The search asks which of 12 crystals that contain phosphorus has a minimum direct gap of 2.178 eV, within 0.060 eV. The minimum direct gap is calculated with PBE in Quantum ESPRESSO, one candidate at a time.

Earlier calculations give the formation energy of each candidate, and these values are listed in the following table.

\begin{tabular}{lrr}
\hline
candidate & structure & formation energy (eV/atom) \\
\hline
AlBP2 & R3m & -0.26 \\
B2PN & P-4m2 & -0.29 \\
AlInP2 & P-4m2 & -0.42 \\
Al4GaAs2P3 & Imm2 & -0.54 \\
ReP3 & Pnma & -0.35 \\
K4Li2AsP & Amm2 & -0.43 \\
AlGa2P3 & R3 & -0.49 \\
GaInP2 & Pmn2\_1 & -0.30 \\
Sr2ZnP2 & Ibam & -0.95 \\
ZrCoP & half-Heusler & -0.97 \\
Sb2AsPO10 & C2 & -1.41 \\
Al2GaP3 & P3m1 & -0.57 \\
\hline
\end{tabular}

For crystals that contain phosphorus, earlier results show that the formation energy and the minimum direct gap mostly move in opposite directions, with a higher formation energy usually meaning a smaller minimum direct gap. This pattern guided which candidates were tried.

The search begins with ReP3, and the calculation gives 0.237 eV.

Being below the target, this calls for a lower formation energy. The next candidate is therefore Sb2AsPO10, whose formation energy of -1.41 eV/atom leads to 2.189 eV.

The search ends with Sb2AsPO10, whose value of 2.189 eV meets the target after two runs in total.